Identifying which of the crystals that contain tin meets a set band gap

Calculations with SCAN in VASP were run on one candidate at a time to find which of 9 crystals that contain tin had a band gap of 1.66 eV, within 0.09 eV. The geometries had been relaxed with a different method, PBEsol, prior to these calculations.

Each candidate is listed below with its mean atomic mass, which was known before the search.

| candidate | structure | mean atomic mass (u) |
|---|---|---|
| SnO2 | P6_3/mmc | 50.24 |
| InCdAu2Sn | P-6m2 | 147.98 |
| Ca2TiSnO6 | P4mm | 34.27 |
| Ni2HgSn | P6mm | 109.17 |
| HfSn | Pnma | 148.60 |
| KScSn2O6 | P4/mmm | 41.75 |
| TiGe2SnO6 | P4mm | 40.78 |
| La2IrSn4 | Amm2 | 134.98 |
| ZrSnSe2S2 | Cmm2 | 72.00 |

The choice was guided by earlier results for crystals that contain tin: in most of them, a higher mean atomic mass came with a smaller band gap.

1. HfSn was calculated first and gave 0.00 eV.
2. The result was below the target, so the next candidate had a lower mean atomic mass. This was ZrSnSe2S2 (72.00 u), which gave 0.00 eV.
3. The value was too low. The search moved to a lower mean atomic mass with Ca2TiSnO6 (34.27 u), which gave 2.51 eV.
4. The last two results, joined by a straight line, suggested a mean atomic mass of about 47.05 u. The next run was therefore for SnO2, at 50.24 u, and gave 2.23 eV.

The search ended without a match. Based on the results so far and the rule that guided the search, the wanted crystal was expected to have a mean atomic mass between 50.24 u and 72.00 u, but none of the untried candidates fell in that range. The closest result was that of SnO2, at 2.23 eV.